The aim is to find, among 10 crystals of three elements, a crystal whose Debye temperature is 116 K to within 20 K. The Debye temperature was computed with MACE-MPA-0+D3(BJ) in MACE, one candidate at a time. Before the search, the mean atomic mass of each candidate was already available. It is listed below.

<table>
<tr><th>candidate</th><th>mean atomic mass (u)</th></tr>
<tr><td>In3As2P (Cmc2_1)</td><td>87.55</td></tr>
<tr><td>Cd3S3O10 (P2_1)</td><td>37.09</td></tr>
<tr><td>Cs3AgO (P6_3/mmc)</td><td>104.52</td></tr>
<tr><td>SrTiO3 (R3m)</td><td>36.70</td></tr>
<tr><td>GaAlAs2 (P3m1)</td><td>61.64</td></tr>
<tr><td>Zn2PI (P3m1)</td><td>72.16</td></tr>
<tr><td>RbPbI3 (cubic perovskite)</td><td>134.67</td></tr>
<tr><td>Mg3CdO4 (P-43m)</td><td>31.17</td></tr>
<tr><td>Mg5Zn2O7 (C2/m)</td><td>26.02</td></tr>
<tr><td>AlIn7N8 (Cm)</td><td>58.92</td></tr>
</table>

Earlier results for crystals of three elements show that those with a higher mean atomic mass mostly have a lower Debye temperature. We use this to guide the choice of candidates.

1. The search begins with AlIn7N8. Its Debye temperature is 397 K.
2. The value lies above the target. A crystal with a higher mean atomic mass is therefore next: Cs3AgO, whose mean atomic mass is 104.52 u. It gives 138 K.
3. Since the result is too high, we moved to a higher mean atomic mass and calculated RbPbI3 (134.67 u), obtaining 109 K.

That matches the target of 116 K, so this is the crystal sought, found after three runs.